For Cl (Cmce), the question is which pressure gives a volume per atom of 26.0 Å³, to within 0.5 Å³. It is answered with HSE06+D3 calculations in VASP. Calculations are restricted to 0, 1.5, 3 and 6 GPa, with no values in between.

The first run, at 0 GPa, gives 31.6 Å³. Because pressure lowers the volume per atom, a value that is too high points towards 3 GPa. That setting yields 23.7 Å³. By a linear estimate the target lies at about 2.1 GPa. The nearest setting is 1.5 GPa, and it returns 26.0 Å³. The result is close enough to the target, and no further runs are needed.

All runs described above are listed below in the order in which they were carried out.

| pressure (GPa) | volume per atom (Å³) |
|---|---|
| 0 | 31.6 |
| 3 | 23.7 |
| 1.5 | 26.0 |